**Screening of crystals that contain scandium for Young's modulus**

Among 12 crystals that contain scandium, a crystal is sought whose Young's modulus equals 229.85 GPa, within 8.00 GPa. Each candidate is calculated in turn with PBEsol in Quantum ESPRESSO 7.5.

The following table lists the mean nearest-neighbour distance of each candidate, known from earlier calculations.

| candidate | structure | mean nearest-neighbour distance (Å) |
|---|---|---|
| ScAlCu2 | Heusler | 2.65 |
| Y2ScAlO6 | R-3 | 1.98 |
| ScAlGa2N4 | P-4m2 | 1.96 |
| ScGa3O6 | R3 | 1.94 |
| ScPd3 | Cu3Au type | 2.79 |
| ScInAu2 | Heusler | 2.89 |
| LaScInN3 | Imm2 | 2.22 |
| Cs2ScTlCl6 | Fm-3m | 2.80 |
| Y2ScN3 | Immm | 2.33 |
| Sc3GaPb | Pm-3m | 2.70 |
| Sc2ZnCd | Heusler | 2.94 |
| Y2ScInN4 | R3m | 2.33 |

Guided by earlier results for crystals that contain scandium, in which a larger mean nearest-neighbour distance mostly came with a lower Young's modulus, the search picks its candidates accordingly.

For the first candidate, Sc3GaPb, the Young's modulus comes out as 92.81 GPa. Too low a result leads to LaScInN3, a candidate with a smaller mean nearest-neighbour distance (2.22 Å). The calculation gives 97.85 GPa. The value is below the target. Moving to a smaller mean nearest-neighbour distance, the search turns to ScGa3O6 (1.94 Å), which gives 225.79 GPa. With this value inside the tolerance, the search is complete after three runs.